Matching a target bulk modulus within crystals of three elements

Which of 12 crystals of three elements has a bulk modulus of 357.04 GPa, within 10.00 GPa? The bulk modulus is calculated with r2SCAN in the unnamed code, one candidate at a time. The mean nearest-neighbour distance of each candidate is known from earlier calculations and is listed below.

| candidate | structure | mean nearest-neighbour distance (Å) |
|---|---|---|
| K2ICl | P4/mmm | 3.3823 |
| W2SiC | P-6m2 | 2.2980 |
| Hf3Ta5N8 | Amm2 | 2.2141 |
| ScAlO3 | R-3 | 1.9182 |
| TaNbP2 | Pc | 2.5322 |
| TaV2N3 | R32 | 2.1004 |
| Ta3AlRu2 | P4/mmm | 2.7461 |
| HfSF2 | P4/mmm | 2.1545 |
| Cr2Pd3Pt3 | Fmmm | 2.7482 |
| Al2RhOs | Heusler | 2.5861 |
| PaInRu2 | Heusler | 2.8799 |
| Ta2VN3 | P-6m2 | 2.1605 |

For crystals of three elements, earlier results suggest that a larger mean nearest-neighbour distance usually comes with a lower bulk modulus, so the choice follows that trend.

For W2SiC, chosen first, the result is 298.20 GPa. This is too low, so a crystal with a smaller mean nearest-neighbour distance is taken next: TaV2N3, with 2.1004 Å. It gives 350.51 GPa. With a result this close to 357.04 GPa, this crystal is the one looked for, and the search is complete.